This search concerns BaZrAl2O6 (P2_1/c) and its volume per atom. The target is 12.4 Å³, with a tolerance of 0.1 Å³. The setting to vary is the pressure, and the runs use rigid-ion Morse in LAMMPS. The only settings that can be computed are 0, 2.5, 5 and 10 GPa.

The first setting tried is 0 GPa. The calculation gives 13.3 Å³.
The current value is too high. From physics, pressure lowers the volume per atom. The search therefore moves to 2.5 GPa. This run gives 13.1 Å³.
The last two runs define a straight line. That line meets the target at about 11.2 GPa. The next run is at the nearest available setting, 10 GPa, and gives 12.4 Å³.
This meets the target. At 10 GPa, the value is 12.4 Å³.